In this part we want to find the pressure at which the change in volume per atom of Co5Ni2SiGe3 (P-6m2) reaches -4.690 %, within 0.200 %. To answer this we ran calculations with PET-OMat-S in UPET 0.3.1. The runs were limited to 3, 6, 9 and 12 GPa, so no other settings were available to us.

At 3 GPa, the result is -1.690 %. The value from the first run, at the extreme setting, was too high. With only one direction left to go, we moved on to 6 GPa. This run gave -3.213 %. From a straight line through the last two runs we expect the target at about 8.9 GPa. The nearest setting is 9 GPa, giving -4.604 %. That lies within the tolerance of the target, so no more runs are needed.